Which of these 11 crystals of space group P3m1 has a density of 5.54 g/cm³, within 0.09 g/cm³? The density is calculated with PET-OMat-S+D3(BJ) in UPET 0.3.1, one candidate at a time.

The table below gives the known mean atomic mass of each candidate.

```json
[
  {"candidate": "SnSeS", "mean atomic mass (u)": 77},
  {"candidate": "Be3CdS4", "mean atomic mass (u)": 33},
  {"candidate": "WMo3Se4S4", "mean atomic mass (u)": 76},
  {"candidate": "In2SbAs", "mean atomic mass (u)": 107},
  {"candidate": "Mg3CdS4", "mean atomic mass (u)": 39},
  {"candidate": "Ga5InSb6", "mean atomic mass (u)": 99},
  {"candidate": "AlGa2P3", "mean atomic mass (u)": 43},
  {"candidate": "GaInTe2", "mean atomic mass (u)": 110},
  {"candidate": "GeSeS", "mean atomic mass (u)": 61},
  {"candidate": "Zn3TeSeS", "mean atomic mass (u)": 72},
  {"candidate": "SiSeS", "mean atomic mass (u)": 46}
]
```

Since earlier results for crystals of space group P3m1 show a higher mean atomic mass mostly going with a higher density, the search follows that pattern when choosing candidates.

First up is Mg3CdS4. Its density comes out at 2.83 g/cm³. Too low. We move to a higher mean atomic mass and try Ga5InSb6 (99 u), which gives 5.53 g/cm³. That fits, so the search stops with this crystal.